**The uniaxial stress of TiWSi4 (Amm2) as a function of the strain along [100] under uniaxial stress**

We seek the strain along [100] under uniaxial stress at which TiWSi4 (Amm2) has a uniaxial stress of 1.355 GPa. A deviation of 0.300 GPa is accepted. The uniaxial stress is calculated with PET-MAD-S 1.6, using UPET. Calculations are available only at the following settings: -2, -1, +1 and +2 %.

The first run, at -1 %, gives -1.606 GPa. So far the result is too low. It is known that more stretching needs more tensile stress. The search therefore moves to +1 %. The value there is 1.389 GPa. This is within the tolerance. No further run is needed. If we interpolate between the runs, exactly 1.355 GPa corresponds to about +0.98 %.